### Searching films with (10-10) faces for a wanted surface energy

Our question: which of 15 films with (10-10) faces has a surface energy of 0.91 J/m², within 0.08 J/m²? We calculate the surface energy for one candidate at a time, with PET-OMat-S in UPET.

Each candidate's mean nearest-neighbour distance is known from earlier calculations. The table lists them.

| candidate | crystal structure | film | mean nearest-neighbour distance (Å) |
|---|---|---|---|
| TiTaAlC(10-10) | P-3m1 | 8.0 Å | 2.26 |
| Hf3As2S3(10-10) | P-62m | 6.2 Å | 2.45 |
| BaZnO2(10-10) | P3_121 | 17.0 Å | 2.11 |
| PdPtSi(10-10) | P-62m | 16.8 Å | 2.43 |
| HgS(10-10) | wurtzite | 3.6 Å | 2.49 |
| AlAg(10-10) | P-3m1 | 10.3 Å | 2.71 |
| MoC(10-10) | NiAs type | 7.5 Å | 2.13 |
| HfAlNi(10-10) | P-62m | 17.7 Å | 2.54 |
| Sc2Al3InN6(10-10) | P31m | 9.8 Å | 1.92 |
| CuAuSb2(10-10) | P-3m1 | 7.4 Å | 2.66 |
| AlAs(10-10) | wurtzite | 7.0 Å | 2.42 |
| Co3Ni2Ir(10-10) | P-3m1 | 4.4 Å | 2.37 |
| CrSb(10-10) | NiAs type | 10.4 Å | 2.72 |
| MgSiN2(10-10) | R-3m | 4.1 Å | 1.84 |
| K3P(10-10) | P6_3/mmc | 9.9 Å | 3.13 |

We can use a trend seen in films with (10-10) faces. Those with a larger mean nearest-neighbour distance mostly have a lower surface energy.

Candidate one is MgSiN2(10-10), with a result of 2.28 J/m². Since the value exceeds the target, the next candidate should have a larger mean nearest-neighbour distance. This is Co3Ni2Ir(10-10), at 2.37 Å, which yields 2.29 J/m². Co3Ni2Ir(10-10) did not behave as the rule of thumb predicts. Its result lies further from the target. So more than the mean nearest-neighbour distance is at play. On to the next step. Since the value exceeds the target, the next candidate should have a larger mean nearest-neighbour distance. This is CrSb(10-10), at 2.72 Å, which yields 0.89 J/m². That is our crystal. In total we made three runs.